Locating the share of Pt replaced by Pd at which PtGe (Pnma) reached the desired volume per atom

The question was at which share of Pt replaced by Pd the volume per atom of PtGe (Pnma) would reach 16.086 Å³, within 0.020 Å³. Calculations with PBEsol in VASP 6.6.1 were used to answer it. Only the settings 0, 25, 50, 75 and 100 % were open to calculation.

A first run was made at 0 %. It gave 16.174 Å³. The first run used the extreme setting at one end of the available range, and its value was already too high. Only settings on one side of it could therefore bring the value down, and the next run used 25 %, which gave 16.098 Å³. Since the value was within the tolerance, the search concluded, having required two runs in all.